We look for the pressure that brings the density of Er2BiO2 (I4/mmm) to 9.917 g/cm³ (tolerance 0.100 g/cm³), calculating with PBEsol in VASP 6.6.1. Only the settings 0, 4, 8 and 12 GPa are available for runs.

The first run, at 8 GPa, gives 10.797 g/cm³. So far the result is too high. It is known that pressure raises the density, so 4 GPa is the next setting to try. It gives 10.208 g/cm³.

This moves toward the target without reaching it. Going on to 0 GPa gives 9.644 g/cm³. No setting reaches the target. 0 GPa and 4 GPa are neighbouring settings whose results bracket 9.917 g/cm³, but neither lies within the tolerance. The closer one is 0 GPa, with 9.644 g/cm³. A straight line between the two results reaches the target at about 1.9 GPa.

All runs from this page are collected below in the order they were carried out.

| pressure (GPa) | density (g/cm³) |
|---|---|
| 8 | 10.797 |
| 4 | 10.208 |
| 0 | 9.644 |